Search among crystals that contain magnesium for a target formation energy

The question was which of 10 crystals that contain magnesium had a formation energy of −1.830 eV/atom, within 0.090 eV/atom. It was answered by PBE calculations in VASP, one candidate after another.

Values of the volume per atom were available from earlier calculations for all candidates. They are collected in the table below.

```
candidate              volume per atom (Å³)
MgAgP (Pnma)                          17.72
Ca4Mg3Ge4Pb (P-43m)                   27.25
MgSn3Pb2S6 (P4/mmm)                   24.88
Mg2Hg3Te4S (Cm)                       33.34
MgSiO3 (R-3)                           9.04
Mg3HgS4 (P3m1)                        24.00
BaMg2FeCu8 (P6_3/mmc)                 15.84
MgZn3Se4 (Pmm2)                       24.44
Mg4ZnO5 (R-3m)                         9.70
Mg2Zn5O7 (R3m)                        12.33
```

Among crystals that contain magnesium, a larger volume per atom mostly went with a higher formation energy in earlier results, and the search made use of this.

Ca4Mg3Ge4Pb was taken as the first candidate. Its formation energy was −0.414 eV/atom.

This was too high, so a crystal with a smaller volume per atom came next: Mg2Zn5O7, with a volume per atom of 12.33 Å³. It gave −1.778 eV/atom.

With this, the crystal matching −1.830 eV/atom had been found, after two runs.